The question in this part is which of 12 crystals of space group R-3m that contain arsenic has a maximum zone-centre phonon frequency without LO shift of 322.35 cm⁻¹, within 7.00 cm⁻¹, where the maximum zone-centre phonon frequency without LO shift is calculated for one candidate at a time with PBEsol in VASP 6.6.1.

Since the mean atomic mass is already available for every candidate, it is given in the following table.

| candidate | mean atomic mass (u) |
|---|---|
| SrHg2As2 | 128 |
| Ca2AsI | 70 |
| NaAs3 | 62 |
| Sc2AsO | 45 |
| Ba2AsCl | 96 |
| Na3Ag3As2 | 68 |
| Ca2AsCl | 48 |
| Sc2AsSe | 61 |
| Sc2AsS | 49 |
| CaAs2C | 50 |
| Rb3Ag3As2 | 91 |
| K4ZnAs2 | 53 |

For crystals of space group R-3m that contain arsenic, earlier results indicate that a higher mean atomic mass usually goes together with a lower maximum zone-centre phonon frequency without LO shift. This helped in deciding which candidate to try.

The first calculation was done for Sc2AsSe, and the result is 262.50 cm⁻¹. Because the last result is too low, K4ZnAs2 was taken next, as its mean atomic mass of 53 u is lower, and the calculation gives 324.02 cm⁻¹. This is close enough to the target of 322.35 cm⁻¹, so this crystal is the one that was sought, found after two runs.